Which pressure gives Li7AuO4 (R-3m) a density of 3.666 g/cm³? We accept results within 0.040 g/cm³. The calculations use VASP with PBE. The choice is limited to 0, 4, 8 and 16 GPa. A run at a setting in between is not possible.

We start at 0 GPa. The result is 3.332 g/cm³. With the value too low, and knowing that pressure raises the density, we choose 4 GPa. This run gives 3.561 g/cm³. We moved the right way but not far enough. At 8 GPa we get 3.760 g/cm³. So none of the available settings works. The results for the neighbours 4 GPa and 8 GPa enclose 3.666 g/cm³, yet both lie outside the tolerance. The nearer one is 8 GPa, with 3.760 g/cm³. A straight line through both results reaches 3.666 g/cm³ near 6.1 GPa.

The runs are summed up in the table that follows. They appear in the order in which they were made.

```
pressure (GPa)  density (g/cm³)
0                         3.332
4                         3.561
8                         3.760
```